Task: find the biaxial strain in the (11-20) plane that gives TiO2 (P3_221) a minimum direct gap of 3.56 eV, within 0.01 eV. The answer comes from PBEsol calculations done in CP2K 2026.2. Runs can only be done at -2.4, -1.2, 0, +1.2 and +2.4 %.

The first run, at 0 %, gives 3.49 eV. Too low so far. To learn the direction, a second run is made at −2.4 %, giving 3.56 eV. That meets the target within the tolerance, so the search finishes with two runs.